Among 13 crystals that contain arsenic, a crystal with a mean nearest-neighbour distance of 2.4692 Å, within 0.0200 Å, is sought. The candidates are calculated individually with GFN1-xTB in tblite.

For all candidates, the mean atomic mass is available in advance, as follows.

<table>
<tr><th>candidate</th><th>mean atomic mass (u)</th></tr>
<tr><td>Al5As3P2 (R3m)</td><td>42.2</td></tr>
<tr><td>Al4As2PN (P-42m)</td><td>37.8</td></tr>
<tr><td>Al2Ga2AsP3 (Cm)</td><td>45.2</td></tr>
<tr><td>Ga4SbAs2P (Pm)</td><td>72.7</td></tr>
<tr><td>B3As2N (Cmc2_1)</td><td>32.7</td></tr>
<tr><td>Al2Ga4As5P (C222)</td><td>61.5</td></tr>
<tr><td>AlGa4As4P (Cm)</td><td>63.7</td></tr>
<tr><td>AlGa2InAs4 (P-4m2)</td><td>72.6</td></tr>
<tr><td>Al4Ga2SbAs5 (P3m1)</td><td>62.0</td></tr>
<tr><td>Al6As5P (P3m1)</td><td>47.3</td></tr>
<tr><td>Ga7As2P5 (R3m)</td><td>56.6</td></tr>
<tr><td>B2AsP (P3m1)</td><td>31.9</td></tr>
<tr><td>In4SbAs3 (P-43m)</td><td>100.7</td></tr>
</table>

For crystals that contain arsenic, previous results indicate that the mean nearest-neighbour distance is mostly larger where the mean atomic mass is higher. The choice of candidates is guided accordingly. Al4As2PN is calculated first. Its mean nearest-neighbour distance is 2.1892 Å. The last value being too low, Al2Ga4As5P follows, with a higher mean atomic mass of 61.5 u. It returns 2.4390 Å. From the last two results, a straight line indicates a mean atomic mass of roughly 64.4 u. AlGa4As4P, whose mean atomic mass of 63.7 u is nearest among those left, gives 2.4440 Å. The result is too low, so a crystal with a higher mean atomic mass is taken next: AlGa2InAs4, with a mean atomic mass of 72.6 u. It gives 2.4695 Å. This candidate satisfies the target within the tolerance, which completes the search after four runs.